Finding the biaxial strain in the (0001) plane that gives ZnHgSe2 (P3m1) the density I want

The aim is to locate the biaxial strain in the (0001) plane for which the density of ZnHgSe2 (P3m1) comes to 6.835 g/cm³ within 0.010 g/cm³, using r2SCAN in VASP 6.6.1. Keep in mind that the available settings are limited to -1, 0, +1 and +2 %.

The first run, at 0 %, gives 6.751 g/cm³. Because stretching a crystal usually lowers its density, a result that is too low points toward -1 %. Running that setting gives 6.834 g/cm³. This is close enough to the target of 6.835 g/cm³, and the search ends after two runs.